Which of the crystals that contain oxygen has the wanted electronic permittivity

The task is to find, among 8 crystals that contain oxygen, one with an electronic permittivity of 5.7, give or take 0.1. Each candidate is calculated in turn with HLE16 in VASP. The geometries used here were relaxed in advance with r2SCAN. Each candidate's minimum direct gap is already known from past calculations. The table gathers them in one place.

```
candidate    structure  minimum direct gap (eV)
Sc2TiSnO7           Cm                      4.0
ScIn3O6             R3                      3.3
In2O3             R-3c                      2.4
Sc2SiSnO7           Cm                      4.5
LaTaO4          Cmc2_1                      2.0
BeO        zinc blende                      8.8
Ba2ZnWO6         Fm-3m                      3.0
Sr2ZnWO6          I4/m                      3.2
```

Among crystals that contain oxygen, a larger minimum direct gap usually goes with a lower electronic permittivity. The search uses this as a guide. The search opens with BeO. Its electronic permittivity is 2.8. That is too low, so the next candidate should have a smaller minimum direct gap. The choice is LaTaO4, whose minimum direct gap is 2.0 eV. It gives 5.6. That result is close enough to the target of 5.7. The search ends with this crystal.